## Finding the biaxial strain in the (001) plane at which CoPt7 (Fm-3m) has a given volume per atom

The task is to find the biaxial strain in the (001) plane at which CoPt7 (Fm-3m) has a volume per atom of 14.84 Å³. A deviation of 0.02 Å³ is allowed. Each run is a calculation with r2SCAN, done in the unnamed code. The allowed settings are -2, -1, 0, +1 and +2 %. We cannot run a calculation at any other setting.

The first run is at 0 %. It gives 14.95 Å³. We have a value that is too high. It is known that stretching a crystal usually gives it more volume. This points to -1 % as the next setting. That run gives 14.83 Å³. This meets the target of 14.84 Å³ within the tolerance. The search took two runs.